The target is an elastic constant C11 of 81 GPa, with a tolerance of 10 GPa. We compute candidates from 15 crystals of space group F-43m one after the other, using PET-OMAD-S in UPET.

The table below lists the volume per atom of each candidate from earlier calculations.

```
candidate  volume per atom (Å³)
TiAlAgRu                  14.71
HfAl2Ru                   15.62
AlAgPtRu                  14.56
TiTaAlW                   15.99
MoTeS                     21.81
Si7SnC8                   10.99
Li2PdSb                   15.59
Na2CdPb                   24.77
Li2GaRh                   12.90
Be5Pd                      8.79
NbVMo2                    15.21
MgAl4CdS8                 18.96
TiAl2Ru                   14.26
ZrAl2Ru                   15.81
TaV4Mo                    14.18
```

Among crystals of space group F-43m, a larger volume per atom has mostly gone together with a lower elastic constant C11 in earlier results, and the search makes use of this.

For TaV4Mo, the first candidate, we obtain an elastic constant C11 of 286 GPa. This is too high, so we take a crystal with a larger volume per atom next: MoTeS, whose volume per atom is 21.81 Å³. It gives 77 GPa. This crystal matches the target of 81 GPa, and the search stops after two runs.